Which of 12 films that contain scandium has an ionisation energy of 3.826 eV, within 0.100 eV? Candidates are calculated one after another with PBE, run in Quantum ESPRESSO.

Known band gap of the candidates, from previous calculations:

| candidate | crystal structure | film | band gap (eV) |
|---|---|---|---|
| YScN2(010) | C2/m | 6.7 Å | 1.005 |
| ScAlN2(11-20) | R-3m | 9.2 Å | 0.987 |
| Y2ScAlN4(11-20) | R-3m | 4.9 Å | 0.384 |
| ScH2Cl(11-20) | P6/mmm | 3.6 Å | 2.465 |
| YSc4N5(001) | I4/m | 9.2 Å | 0.188 |
| KScTeS(11-20) | R3m | 4.1 Å | 2.136 |
| LuScBiSb(11-20) | R3m | 4.3 Å | 0.505 |
| Li2ScBiS4(010) | C2/m | 9.5 Å | 1.217 |
| ScInCdO4(11-20) | R3m | 3.5 Å | 1.851 |
| KScBr4(010) | Cmmm | 5.3 Å | 2.695 |
| Sc2AlN3(001) | Immm | 13.9 Å | 0.703 |
| Sc2O3(0001) | P-3m1 | 5.5 Å | 3.934 |

Among films that contain scandium, a larger band gap has mostly gone with a higher ionisation energy in earlier results. The choice is guided by this.

The first candidate is Li2ScBiS4(010), with an ionisation energy of 5.138 eV. The result is too high, so a crystal with a smaller band gap is taken next: YSc4N5(001), with 0.188 eV. It gives 3.397 eV. The last two results, joined by a straight line, point to a band gap of about 0.442 eV. Nearest among those left is Y2ScAlN4(11-20) (0.384 eV), which gives 3.176 eV. The result for Y2ScAlN4(11-20) moved away from the target, against the rule of thumb. So the band gap is not all that counts. The search continues. Since the last value falls short of the target, a candidate with a larger band gap is chosen. ScAlN2(11-20) (0.987 eV) gives 3.791 eV. This crystal matches the target, so the search is stopped. Total: four runs.